# A crystal with a given density of states near the Fermi level among films that contain calcium

This section looks for a density of states near the Fermi level of 0.92 states/eV per atom among 15 films that contain calcium, with a tolerance of 0.03 states/eV per atom. Calculations use PBE in Quantum ESPRESSO 7.5 and are done one by one. The table below lists the mean nearest-neighbour distance of each candidate from earlier calculations.

| candidate | crystal structure | film | mean nearest-neighbour distance (Å) |
|---|---|---|---|
| SrCaSi2(001) | – | 8 Å, Sr at the surface | 2.7536 |
| CaAl2Ge2(10-11) | P-3m1 | 13.0 Å | 2.6258 |
| CaZrBi2(11-20) | R-3m | 6.5 Å | 3.0267 |
| Ca4AgHgSi2(010) | – | 8 Å, Hg at the surface | 2.8581 |
| CaCu2Si2(100) | I4/mmm | 8.1 Å | 2.4938 |
| Ca2Ag7(001) | Cmcm | 21.4 Å | 2.9087 |
| Ca2AgSi(010) | – | 8 Å, Ag at the surface | 2.8085 |
| CaSb2(010) | P2_1/m | 4.3 Å | 2.9638 |
| Ca2Pd3Te5(11-20) | – | 10 Å, Ca at the surface | 2.8222 |
| Ba2Ca3Si10(11-20) | – | 10 Å, Ba at the surface | 2.6201 |
| CaMn2Pb2(100) | I4/mmm | 9.0 Å | 2.9120 |
| CaLaSi2(001) | – | 8 Å, La at the surface | 2.7565 |
| Ca3Cu2Cl2O4(101) | I4/mmm | 3.8 Å | 2.1940 |
| CaN2(100) | I4/mmm | 3.6 Å | 1.6246 |
| CaSi(001) | Cmcm | 7.8 Å | 2.7461 |

In earlier results for films that contain calcium, mean nearest-neighbour distance and density of states near the Fermi level mostly rise together. We pick candidates with this in mind.

We start with CaSi(001), which gives 0.49 states/eV per atom. Too low. Next is CaZrBi2(11-20), whose mean nearest-neighbour distance is larger at 3.0267 Å. The result is 0.92 states/eV per atom. This crystal is the one that was looked for.